### Searching films with (010) faces for a target surface energy

We calculate the surface energy of 12 films with (010) faces one by one with Stillinger-Weber in LAMMPS 22 Jul 2025 until one reaches 0.41 J/m² within 0.02 J/m².

The following table shows the mean nearest-neighbour distance of each candidate, taken from earlier calculations.

| candidate | crystal structure | film | mean nearest-neighbour distance (Å) |
|---|---|---|---|
| ZnCd2Hg3Te3S3(010) | Cm | 19.5 Å | 2.5331 |
| Cd2SeS(010) | Pmc2_1 | 21.9 Å | 2.5522 |
| Zn4TeSeS2(010) | Cm | 10.1 Å | 2.4097 |
| ZnCdHg4Se6(010) | Cm | 19.2 Å | 2.5575 |
| Cd5Se2S3(010) | Cm | 8.5 Å | 2.5448 |
| Cd3SeS2(010) | Imm2 | 6.3 Å | 2.5416 |
| Zn2CdSe2S(010) | Cm | 8.1 Å | 2.4240 |
| CdHg2Te3(010) | Imm2 | 13.8 Å | 2.7984 |
| Cd3Se2S(010) | Imm2 | 19.1 Å | 2.5616 |
| ZnCd2Se2S(010) | Cm | 8.4 Å | 2.4553 |
| Cd3TeSeS(010) | Imm2 | 8.8 Å | 2.6094 |
| Cd4Te2SeS(010) | Cm | 11.0 Å | 2.6231 |

For films with (010) faces, earlier results link a larger mean nearest-neighbour distance to a mostly lower surface energy, and the search relies on this link. We calculate ZnCd2Hg3Te3S3(010) first and obtain 0.58 J/m². We continue with Cd3TeSeS(010), whose mean nearest-neighbour distance is larger at 2.6094 Å, because the last result is too high. This yields 0.72 J/m². Contrary to the rule of thumb, Cd3TeSeS(010) takes the result further from the target, which shows that the mean nearest-neighbour distance is not all that counts. To bring the result down, we take a crystal with a larger mean nearest-neighbour distance, namely CdHg2Te3(010) at 2.7984 Å. Its result is 0.42 J/m². The value lies within the tolerance, so this is the crystal in question and no further candidates need checking.